## AlAs (zinc blende): adjusting the pressure to reach a set elastic constant C11

Using VASP and PBEsol, we search for the pressure at which AlAs (zinc blende) reaches an elastic constant C11 of 119 GPa within 1 GPa. Calculations are available only at the following settings: 0, 1.5, 3, 4.5 and 6 GPa.

Starting at 0 GPa, the calculation yields 108 GPa.

Our first choice was an extreme setting, and it produced a value that is too low. Only one side of the range is left to search. Running 3 GPa gives 119 GPa.

We have reached the target of 119 GPa within the tolerance, so we stop.